Determination of the strain along [001] under uniaxial stress at which Bi2SeO2 (I4/mmm) attains a target volume per atom

The aim was to find the strain along [001] under uniaxial stress for which the volume per atom of Bi2SeO2 (I4/mmm) equals 19.267 Å³ to within 0.020 Å³. To this end, PET-OMat-S calculations were run with UPET 0.3.1. For this search, computations are limited to the settings -1.5, -0.75, 0, +0.75 and +1.5 %.

The first run, at 0 %, gave 19.061 Å³. So far the result is too low. It is known that stretching a crystal usually gives it more volume. Accordingly, +0.75 % is chosen as the next setting, and 19.173 Å³ is obtained. According to a straight line through the last two runs, the target lies at about +1.38 %. The closest setting available, +1.5 %, gave 19.279 Å³. The target of 19.267 Å³ is thus met within the tolerance, and the search is ended after three runs.